A target band gap among crystals of space group C222

Among 11 crystals of space group C222, a crystal with a band gap of 2.6 eV within 0.2 eV is sought. The band gap is calculated for one candidate at a time, with r2SCAN in VASP. The calculations were performed on structures relaxed in advance with PBE. The mean atomic mass is already known for each candidate and is listed below.

| candidate | mean atomic mass (u) |
|---|---|
| TiSi2O6 | 22 |
| AuPtSn8 | 134 |
| ZrHfTi2O8 | 41 |
| HfSi4Ge6Sn | 70 |
| Ta2NbSi6 | 69 |
| ZrSi2O6 | 27 |
| HfSi2O6 | 37 |
| ZrHf3O8 | 63 |
| TiTa2Si6 | 64 |
| Ge2SnO6 | 40 |
| Cr2MoSi6 | 41 |

Among crystals of space group C222, a higher mean atomic mass has mostly gone with a smaller band gap in earlier results. The choice of candidate is guided by this.

1. A value of 0.4 eV is calculated for the first candidate, HfSi4Ge6Sn.
2. As the last value lies below the target, ZrHfTi2O8, with a lower mean atomic mass of 41 u, follows. It yields 2.6 eV.

This is the crystal that was looked for. The search is concluded after two runs.